At which pressure does the lattice parameter b of TiNiSi4 (Amm2) come to 3.458 Å? The answer is found by calculations with LDA in CP2K. A deviation of up to 0.003 Å is accepted. Runs are possible only at the following settings: 0, 2, 4 and 8 GPa.

The starting setting is 0 GPa. The calculated value there is 3.484 Å. The current value is too high. It is known that pressure usually shortens the lattice parameters. The search therefore moves to 2 GPa, which gives 3.470 Å.

A straight line through the last two runs reaches the target at about 3.7 GPa. The nearest available setting is 4 GPa. The run at 4 GPa gives 3.457 Å. The result is close enough to the target. The search finishes after three runs.

The table that follows gives all runs in the sequence in which they were carried out.

| pressure (GPa) | b (Å) |
|---|---|
| 0 | 3.484 |
| 2 | 3.470 |
| 4 | 3.457 |